Among 14 crystals that contain caesium, one with an effective electron mass of 0.31 mₑ, within 0.06 mₑ, is sought. Calculations use PBEsol in GPAW 26.7.0, one candidate per run. The table lists the band gap of every candidate, taken from earlier calculations.

```
candidate             band gap (eV)
CsLu2AsC (P4mm)               0.533
CsGaTe2 (C2/c)                1.435
CsYS2 (R-3m)                  1.970
CsRbPtCl6 (F-43m)             1.877
Cs2MgCdBr6 (P-6m2)            3.173
CsPbBrCl2 (Pmn2_1)            2.963
Cs2PdF6 (Fm-3m)               2.254
Cs2SnPbI6 (P4/m)              0.714
Cs2GeSnCl6 (Pm)               3.255
CsRbSnI2Br4 (I-4m2)           0.574
Cs2Pb2Br3Cl3 (Fmmm)           1.421
Cs2SnPbBr6 (Fm-3m)            0.750
Cs2SnPbBr3Cl3 (Pmmm)          0.801
CsBiS2 (R-3m)                 1.182
```

The choice is guided by earlier results for crystals that contain caesium: where the band gap is larger, the effective electron mass is mostly larger as well.

First run: Cs2GeSnCl6, giving 1.54 mₑ.

To bring the value down, CsRbPtCl6 (band gap 1.877 eV, so smaller) is tried: 0.76 mₑ.

From a straight line through the last two points, the target lies at a band gap of roughly 1.082 eV. CsBiS2, with 1.182 eV, comes closest and gives 0.23 mₑ.

Estimating linearly, the target corresponds to a band gap of about 1.287 eV. Cs2Pb2Br3Cl3, at 1.421 eV, is run next and gives 0.19 mₑ.

Cs2Pb2Br3Cl3 does not follow the rule of thumb. Its result moved away from the target, so band gap alone does not decide. To raise the value, CsGaTe2 (band gap 1.435 eV, so larger) is tried: 0.34 mₑ.

With this result inside the tolerance, this crystal is the answer. The search ends.